Calculations with HSE06, performed in VASP 6.6.1, are used to locate the strain along [110] under uniaxial stress at which Ca2GeO4 (I4/mmm) has a band gap of 5.006 eV, within 0.005 eV. Within this study, a crystal can be computed at 0, +0.5, +1 and +1.5 % only.

An initial run is made at 0 %, and it gives 5.104 eV. Since the first run already used an extreme setting and its result came out too high, there was no choice about the direction of the next step. That step was +1 %, with a result of 5.039 eV. A linear estimate from the two most recent results points to roughly +1.51 %. The closest setting that can be used is +1.5 %, and it yields 5.005 eV. This meets the target within the tolerance, and three runs were needed in all.